# A chosen density sought among crystals of space group C2

The question was which of 12 crystals of space group C2 has a density of 2.942 g/cm³, within 0.070 g/cm³. The density was calculated with PBE in VASP 6.6.1, for one candidate at a time. The candidates are listed below together with their mean atomic mass, known from before.

```
candidate    mean atomic mass (u)
Ge                          72.63
Al5InSb6                    81.69
Al11Cu5                     38.41
HfSi2O6                     36.74
Be3CdS4                     33.46
Cd2S5                       55.02
ZnS4                        38.72
B3P                         15.85
ZrSi3O8                     25.29
Be3CdSe4                    56.92
AlGa2InB4P8                 35.77
Se                          78.97
```

For crystals of space group C2, a higher mean atomic mass has been found in earlier results to go mostly with a higher density. The choice was guided by this.

The search was started with ZrSi3O8, which gave 2.298 g/cm³. Too low, so the search moved to a higher mean atomic mass, choosing ZnS4 at 38.72 u. It gave 2.914 g/cm³. This crystal is therefore the one that was looked for, and the search was ended there.